The aim is a density of 17.80 g/cm³ for W7Mo (C2/m), within 0.01 g/cm³, and the setting to vary is the strain along [010] under uniaxial stress. Each run is a PBE calculation in GPAW. Runs are possible at -1.6, -0.8, 0, +0.8 and +1.6 %, and at no other settings.

My first calculation is at 0 %. It gives 17.86 g/cm³. So far the result is too high, and I know that stretching a crystal usually lowers its density. That points me to +1.6 %. It gives 17.74 g/cm³.

The linear estimate from the last two runs is about +0.80 %. The nearest setting I can use is +0.8 %, and there I obtain 17.80 g/cm³. At +0.8 %, with 17.80 g/cm³, the target of 17.80 g/cm³ is met after three runs.